The aim is to find, among 9 crystals that contain copper, a crystal whose volume per atom is 13.995 Å³, to within 0.600 Å³. Candidates are calculated one after the other using PBEsol+U in the unnamed code. Below is the mean atomic mass of each candidate, known beforehand.

```
candidate	structure	mean atomic mass (u)
MgCuO2	P-6m2	30.0
Cu3N	ReO3 type	51.2
CuScO2	P6_3/mmc	35.1
Na3CuI4	R-3m	80.0
AlGaCu2Te4	I-4	91.8
AlCuTe2	I-42d	86.4
LiCuS	half-Heusler	34.2
GaCuTe2	I-42d	97.1
CuScO2	R-3m	35.1
```

For crystals that contain copper, earlier results point to a simple pattern: the mean atomic mass and the volume per atom tend to rise together. A higher mean atomic mass mostly means a larger volume per atom, and the choice follows from that.

The search starts with AlGaCu2Te4, which gives 26.998 Å³. That is above the target. Next comes Cu3N, with a lower mean atomic mass of 51.2 u, and it gives 13.818 Å³. That is close enough to 13.995 Å³, which makes this the crystal the search was after.